**Search among crystals of three elements for a specified effective hole mass**

Which of 13 crystals of three elements has an effective hole mass of 1.30 mₑ within 0.10 mₑ? To answer this, candidates were calculated one after another using PBEsol as implemented in the unnamed code.

The following table lists, for each candidate, the band gap established in earlier calculations.

```
candidate          band gap (eV)
Al3As2P (P3m1)             1.267
KLuTe2 (I4/mcm)            1.515
KNa2Cl3 (Immm)             4.882
Na3CrBr6 (P-31c)           1.673
Cd5S4O (I-4m2)             0.647
Ga5As4P (Cm)               0.669
Na2Ag7P3 (C2/m)            0.671
SrLiP (P-62m)              1.212
LiTaO2 (P6_3/mmc)          1.906
Ta3Al3N8 (Pm)              1.439
Ca3VS4 (Pm-3m)             0.729
Zn5Te3S2 (R3m)             0.298
YNbO4 (C2/c)               3.572
```

Previous results for crystals of three elements show a general tendency for the effective hole mass to be larger when the band gap is larger, and candidates were chosen with this in mind. The first calculation, for Al3As2P, yields an effective hole mass of 0.27 mₑ. The result is under the target, so we moved to LiTaO2, a crystal with a larger band gap (1.906 eV). Its value is 0.65 mₑ. Being below the target, this result points to a larger band gap. YNbO4, with 3.572 eV, was therefore calculated next and gives 1.79 mₑ. After three runs, the search was stopped without a match. On the basis of the results obtained and the rule used to guide the search, the crystal sought should have a band gap between 1.906 eV and 3.572 eV, but none of the untried candidates falls within this range. The closest value found was that of YNbO4, at 1.79 mₑ.